# Finding the biaxial strain in the (10-10) plane that gives Al3Ga3SbAs5 (P3m1) the wanted strain normal to the plane

Let's find which biaxial strain in the (10-10) plane brings the strain normal to the plane of Al3Ga3SbAs5 (P3m1) to -0.91 %, within 0.20 %. The calculations use PBE in VASP 6.6.1. Runs exist for -3, -1.5, +1.5 and +3 %. Those are the only settings we can pick from.

Our first setting is -1.5 %, and it gives 0.95 %. The current value is too high. It is known that a crystal that is stretched in a plane usually gets thinner across it. Following that, the next setting is +3 %, with a result of -1.69 %. Using a straight line through the two latest runs, we'd expect the target at about +1.7 %. We run the nearest setting, +1.5 %, and get -0.88 %. So the result falls within the tolerance, and the search is finished after three runs.